Among 11 crystals that contain gallium, we look for an effective hole mass of 0.21 mₑ, with a tolerance of 0.02 mₑ. The effective hole mass is calculated with WC in GPAW, one crystal after another. Structure relaxation had been done separately, with PBE. From earlier calculations, the candidates have the following band gaps.

| candidate | structure | band gap (eV) |
|---|---|---|
| AlGa3In2N6 | Cm | 0.96 |
| AlGa2InP4 | Cm | 1.15 |
| Ga3In2P5 | Imm2 | 0.81 |
| Al2GaInS6 | R3 | 1.34 |
| Al2Ga3InP6 | Pm | 1.43 |
| Al2Ga3InN6 | Cm | 1.66 |
| AlGaSbP | I2_12_12_1 | 0.35 |
| GaBP2 | I2_12_12_1 | 0.86 |
| AlGaInP3 | P3m1 | 0.92 |
| GaN | wurtzite | 1.69 |
| AlGaIn6P8 | P1 | 0.65 |

Earlier results for crystals that contain gallium show that those with a larger band gap mostly have a larger effective hole mass. This guides the choice of candidates.

The first candidate is AlGaIn6P8, and its effective hole mass comes out as 0.16 mₑ. That falls short. A crystal with a larger band gap is next, namely Ga3In2P5 at 0.81 eV, giving 0.16 mₑ. Since the value is too low, we move to AlGaInP3, which has a larger band gap (0.92 eV). The result is 0.22 mₑ. So this is the crystal that matches the target of 0.21 mₑ, and the search ends.